The aim is to find, among 13 crystals of space group P6_3/mcm, one with a density of 4.925 g/cm³, within 0.300 g/cm³. Candidates are calculated one after another with PBE in the unnamed plane-wave code.

The candidates and their known mean atomic masses are as follows.

| candidate | mean atomic mass (u) |
|---|---|
| Y5Si3Ge | 66.8 |
| La5In3 | 129.9 |
| Ta5Ge3 | 140.3 |
| Hf5Ge3 | 138.8 |
| Y5Si3H | 58.9 |
| Zr5CuPb3 | 126.8 |
| Ti5Ge3 | 57.2 |
| Y5Si3C | 60.1 |
| Zr5AuSn3 | 112.1 |
| Y5Si3B | 60.0 |
| Ca6GaN5 | 31.7 |
| La5Pb3 | 164.5 |
| Mo5Ge3 | 87.2 |

The search relies on a trend seen in earlier results for crystals of space group P6_3/mcm. Those with a higher mean atomic mass mostly have a higher density. The first calculation, for La5In3, gives 6.310 g/cm³. Too high. The search moves to a lower mean atomic mass and takes Zr5AuSn3 (112.1 u). Its result is 8.459 g/cm³. For Zr5AuSn3 the value went the wrong way, contrary to the rule of thumb. The mean atomic mass alone does not decide the outcome, and the search continues. Since the value is too high, Y5Si3Ge is chosen next for its lower mean atomic mass, 66.8 u. It gives 4.736 g/cm³. The result meets the target value 4.925 g/cm³. This crystal is the one sought, found after three runs.